Here the pressure is varied until the minimum direct gap of KF (rock salt) comes to 6.6 eV, allowing 0.1 eV either way. Each run is a PBEsol calculation in FLEUR. Only the following settings can be run: 0, 3, 6 and 9 GPa.

Starting at 0 GPa, the calculation gives 6.2 eV. At an end of the range, the first value was too low. There is nothing further out to try, so the search steps inward to 6 GPa, where the value is 6.9 eV. From a straight line through the two most recent results, the target should be at about 3.4 GPa. The run at 3 GPa, as close as possible to that, gives 6.6 eV. This result is close enough to 6.6 eV, and the search ends after three runs.